### Picking out one of the films that contain aluminium by its ionisation energy

The goal is an ionisation energy of 6.2 eV, with a tolerance of 0.1 eV, among 13 films that contain aluminium. We work through them one by one with HSE06@PBE calculations in GPAW 26.7.0. Before these calculations, the crystal structures had already been relaxed with PBEsol.

The table below lists the band gap for every candidate, taken from earlier calculations.

| candidate | crystal structure | film | band gap (eV) |
|---|---|---|---|
| AlAs(10-10) | wurtzite | 6.9 Å | 2.25 |
| AlIn2SbP2(100) | Imm2 | 8.4 Å | 1.59 |
| AlGaIn2P4(010) | Cm | 6.0 Å | 1.78 |
| AlGa2In3P6(100) | C2 | 6.0 Å | 1.27 |
| AlGa2Sb3(010) | Imm2 | 19.5 Å | 1.05 |
| AlGa2N3(11-20) | P3m1 | 6.3 Å | 3.17 |
| AlB3PN3(010) | Cm | 4.2 Å | 1.54 |
| Al2InSbAs2(100) | Imm2 | 6.3 Å | 0.70 |
| YAlO3(11-20) | R-3c | 7.9 Å | 5.66 |
| AlGa3As2P2(010) | Cm | 7.9 Å | 1.78 |
| Al2GaInP4(010) | Cm | 3.9 Å | 2.75 |
| Al2SbP(11-20) | P3m1 | 8.2 Å | 1.83 |
| AlGaInP3(11-20) | P3m1 | 5.9 Å | 1.20 |

Among films that contain aluminium, a larger band gap has mostly gone with a higher ionisation energy in earlier results, so we can use the band gap as a guide.

1. For the first run we take AlAs(10-10) and get 5.8 eV.
2. The result is below the target, so we pick a crystal with a larger band gap, namely AlGa2N3(11-20) at 3.17 eV, and get 6.7 eV.
3. A linear estimate from the last two results points to a band gap of roughly 2.66 eV. So we take Al2GaInP4(010), whose band gap is 2.75 eV, and get 6.2 eV.

This result falls within the tolerance, which makes this crystal the one being looked for.